The question in this section is which of 13 crystals of space group Cm has a mean nearest-neighbour distance of 2.6034 Å, to within 0.0200 Å. The mean nearest-neighbour distance was calculated one candidate at a time with PBE+D3(BJ) in VASP.

The mean atomic mass was already available for all the candidates and is listed below.

| candidate | mean atomic mass (u) |
|---|---|
| Bi4Te3Se3 | 146 |
| Se3S5 | 50 |
| ZrMo2S6 | 53 |
| NbWS4 | 67 |
| TaWS4 | 82 |
| AlGaIn4Se3S3 | 74 |
| InSbTe3 | 124 |
| VWS4 | 61 |
| In3Sb3Te8Se | 121 |
| TaW3TeS7 | 90 |
| In2BiSbTe6 | 133 |
| Cd2AsPTe6 | 110 |
| W2Se3S | 106 |

Earlier results for crystals of space group Cm show that those with a higher mean atomic mass mostly have a larger mean nearest-neighbour distance, and this was used to guide the choice of candidates. For the first candidate, AlGaIn4Se3S3, the mean nearest-neighbour distance is 2.5442 Å. Since the result is too low, I moved to TaWS4, whose mean atomic mass is higher at 82 u, and this gives 2.4219 Å. TaWS4 gives a result further from the target, which goes against the rule of thumb and shows that the mean atomic mass is not all that counts. The search continues below. Since the result is too low, I moved to W2Se3S, whose mean atomic mass is higher at 106 u, and this gives 2.4701 Å. The result falls short of the target, so In3Sb3Te8Se was chosen for its higher mean atomic mass (121 u). It gives 2.9304 Å. The last two results give a linear estimate of about 110 u for the mean atomic mass. Among those left, Cd2AsPTe6 comes nearest at 110 u, and its result is 2.5905 Å. This is within the tolerance, so this crystal is the one that was being looked for.